### Finding the biaxial strain in the (11-20) plane that gives Ge5Sn3 (P3m1) the wanted density

Question: at which biaxial strain in the (11-20) plane does Ge5Sn3 (P3m1) reach a density of 5.45 g/cm³, to within 0.01 g/cm³? The answer comes from PET-OMat-S calculations run in UPET 0.3.1. Runs exist for -3, -2, -1 and 0 % and for no other settings.

At 0 %, the first result is 5.23 g/cm³. The value so far is too low. Since stretching a crystal usually lowers its density, the next setting to try is -2 %, which gives 5.38 g/cm³.

A linear estimate from the last two runs points to about -2.9 %. We use -3 %, the closest setting available, and get 5.45 g/cm³. That counts as a match for the target, and the search ends here after three runs.